## Selecting from crystals of three elements by elastic constant C11

Calculations with PBE+D3(BJ) in VASP are used to find which of 12 crystals of three elements has an elastic constant C11 of 120.2 GPa to within 6.0 GPa, treating one candidate at a time. Earlier calculations provide the volume per atom for every candidate. These values are given in the following table.

| candidate | structure | volume per atom (Å³) |
|---|---|---|
| NbTeSe | P6_3mc | 23.486 |
| BiBrO | P4/nmm | 20.940 |
| PtAsBr | P3m1 | 21.954 |
| In2PBr | R3m | 32.167 |
| BiClO | P4/nmm | 18.647 |
| ZrSiTe | P4/nmm | 20.725 |
| AlInTe2 | P-6m2 | 32.644 |
| WTeS | R3m | 20.347 |
| Cd2PI | R3m | 31.124 |
| AgSbI4 | P3m1 | 33.448 |
| BiIO | P4/nmm | 24.330 |
| HfCdBr6 | R3 | 31.087 |

In earlier results for crystals of three elements, the volumes per atom and elastic constants C11 mostly move in opposite directions: a larger volume per atom goes with a lower elastic constant C11. The search draws on this.

The search starts with Cd2PI, for which the calculation gives 67.0 GPa. To bring the result up, a candidate with a smaller volume per atom is needed. The next calculation is for NbTeSe, with a volume per atom of 23.486 Å³, and gives 119.7 GPa. With this result inside the tolerance, the search identifies this crystal as the one sought.